Here the aim is to find, among 10 crystals that contain calcium, one with a formation energy of -1.59 eV/atom, within 0.08 eV/atom. The calculations use r2SCAN in the unnamed code and cover one candidate at a time. Below, the mean nearest-neighbour distance of each candidate is given. All values stem from earlier calculations.

\begin{tabular}{lrr}
\hline
candidate & structure & mean nearest-neighbour distance (Å) \\
\hline
BaCaInRuO6 & F-43m & 2.14 \\
CaCuP & P6\_3/mmc & 2.56 \\
CaHfAl2O6 & R32 & 1.93 \\
CaSi2 & R-3m & 2.64 \\
CaHgSO & P6\_3mc & 2.31 \\
CaMnPF & P4/nmm & 2.36 \\
CaLiGa & P-6m2 & 2.93 \\
CaCuSb & P6\_3/mmc & 2.80 \\
CaCo2O4 & Pmmn & 1.95 \\
CaS & rock salt & 2.85 \\
\hline
\end{tabular}

Among crystals that contain calcium, the mean nearest-neighbour distance and the formation energy mostly rise together. So a larger mean nearest-neighbour distance points to a higher formation energy. This guides the next choice. The search starts with CaCuSb. It gives -0.79 eV/atom. This lies above the target. A crystal with a smaller mean nearest-neighbour distance is tried next: CaCuP, at 2.56 Å. The result is -1.00 eV/atom. Since this is too high, CaHgSO is chosen next. Its mean nearest-neighbour distance, 2.31 Å, is smaller. It gives -1.58 eV/atom. This crystal fits. Three runs were made in all.